Using Stillinger-Weber in LAMMPS 22 Jul 2025, we vary the biaxial strain in the (010) plane for ZnCd3Se4 (Cm) until its mean nearest-neighbour distance comes to 2.51 Å, within 0.01 Å. Runs are possible only at the following settings: -2, -1, 0, +1 and +2 %.

We start at +2 % and obtain 2.56 Å. So far the result is too high, and stretching a crystal usually moves its atoms apart. That points to +1 % as the next setting. It gives 2.55 Å.

A straight line through the two latest results hits the target at about −3.0 %. The closest setting is −2 %, with a result of 2.51 Å. The result lies within the tolerance, and the search is done after three runs.